The question is which pressure brings the mean nearest-neighbour distance of HfTi4N5 (Immm) to 2.127 Å, within 0.001 Å. Runs with PBE in Quantum ESPRESSO are used to find it. The available runs cover the settings 0, 2, 4 and 8 GPa. No other setting can be run.

At 0 GPa, the result is 2.132 Å.
The last result was too high. The correction follows from the fact that pressure usually brings the atoms closer together. The next run was made at 2 GPa. This gave 2.127 Å.
This value is within the tolerance. The search ends after two runs.